We want a crystal with an ionisation energy of 3.94 eV, within 0.20 eV, from a list of 10 films that contain lithium. Method: PBEsol, program: VASP, one candidate per run.

Below is the band gap per candidate, as found in earlier calculations.

```
candidate       crystal structure                     film  band gap (eV)
LiLaSb2(100)               P4/nmm                    6.5 Å            0.5
LiTeH(110)                 Pmc2_1                    7.4 Å            2.6
LiBiO3(11-20)                R-3c                    8.1 Å            0.3
Li3Sb(110)                  Fm-3m                    4.6 Å            0.5
Li2PdO2(010)                 Immm                    7.6 Å            0.9
NaLi2H3(10-10)              P-3m1                    7.9 Å            2.1
Li2HCl(11-20)                R-3m                   11.6 Å            3.6
Li2NbSbO6(010)               Amm2                    6.6 Å            2.3
RbLiS(100)                 P4/nmm                    6.5 Å            2.0
LiF(001)                        –  10 Å, Li at the surface            7.0
```

Earlier work on films that contain lithium suggests a rule of thumb: where the band gap is larger, the ionisation energy is mostly higher too. We follow it here.

LiLaSb2(100) goes first and gives 3.31 eV. Below target. Next is Li2PdO2(010), with a larger band gap (0.9 eV). Result: 4.05 eV. So this crystal is the one the search was after. Done after two runs.